Finding the biaxial strain in its plane at which In4Se3S (single layer) reaches a target band gap

The question addressed is which biaxial strain in its plane gives In4Se3S (single layer) a band gap of 1.173 eV to within 0.030 eV. The answer comes from a series of PBE calculations in SIESTA. Calculations are limited to a fixed set of settings, namely 0, +1, +2 and +4 %.

Starting at +4 %, the workflow obtains 0.856 eV.

With the starting setting at the edge of what is available and its result below the target, the search can only proceed in one direction. It moves to +2 %, where the calculation returns 1.175 eV.

With this, the target of 1.173 eV is met within the tolerance, and no further runs are needed.